Searching among crystals that contain tin for a chosen mean nearest-neighbour distance

Out of 8 crystals that contain tin, one is sought whose mean nearest-neighbour distance equals 2.708 Å within 0.030 Å. The mean nearest-neighbour distance is computed candidate by candidate with r2SCAN+D3(BJ)-ATM in the unnamed code.

The mean atomic mass is already known for every candidate. The table below lists it.

```json
[
  {"candidate": "ZnSnO3", "structure": "R-3", "mean atomic mass (u)": 46.42},
  {"candidate": "SrSnS2", "structure": "P2_1/c", "mean atomic mass (u)": 67.61},
  {"candidate": "HfSnS4", "structure": "P2/m", "mean atomic mass (u)": 70.91},
  {"candidate": "KLaSn2O6", "structure": "P4/mmm", "mean atomic mass (u)": 51.14},
  {"candidate": "SnSe2", "structure": "CdI2 type", "mean atomic mass (u)": 92.22},
  {"candidate": "SnO", "structure": "P4/nmm", "mean atomic mass (u)": 67.35},
  {"candidate": "Si2SnO6", "structure": "C2", "mean atomic mass (u)": 30.10},
  {"candidate": "Sn4Se7S", "structure": "Pm", "mean atomic mass (u)": 88.31}
]
```

Among crystals that contain tin, the mean atomic mass and the mean nearest-neighbour distance mostly rise together, according to earlier results. The search uses this relation.

The first candidate is Sn4Se7S. Its mean nearest-neighbour distance comes out as 2.675 Å. The target lies above this value. The next crystal should have a higher mean atomic mass, and SnSe2, at 92.22 u, is chosen. Its result is 2.713 Å. With this result the sought crystal is found. The search is complete.